Question: at which pressure does the density of CdCuSn2O4 (P4mm) reach 6.55 g/cm³, within 0.02 g/cm³? I answer it with rev-vdW-DF2 calculations in VASP. Runs are possible at 0, 1, 2 and 3 GPa only, so I have to work with those points.

First run at 0 GPa: 6.07 g/cm³. The last result is too low, and pressure raises the density. I therefore chose 1 GPa as the next setting. Result: 6.26 g/cm³. The step went the right way but fell short. At 2 GPa, further on, I get 6.42 g/cm³. Taking the last two points as a straight line puts the target at roughly 2.8 GPa, so I go to 3 GPa, the nearest setting. It gives 6.56 g/cm³. That is inside the tolerance, and I need no further runs.